At which share of Cu replaced by Ru does the lattice parameter a of Cu (fcc) come to 3.6839 Å, within 0.0200 Å? We answer this with PBEsol runs in VASP. We can run the calculations only at 0, 25, 75 and 100 %.

We start at 100 % and get 3.7686 Å.

At the extreme setting tried first, the value is too high, so only one direction is open. The next run takes 75 % and returns 3.7356 Å.

The linear estimate from the last two runs points to 36 %. We run at 25 %, the closest setting we have, and get 3.6355 Å.

The available settings offer no match. 25 % and 75 % are neighbours whose results enclose 3.6839 Å, and both miss it by more than the tolerance. The nearest is 25 %, which gives 3.6355 Å, and a straight line between the results crosses the target near 49 %.

All runs so far appear here in order:

```
share replaced (%)   a (Å)
100                 3.7686
75                  3.7356
25                  3.6355
```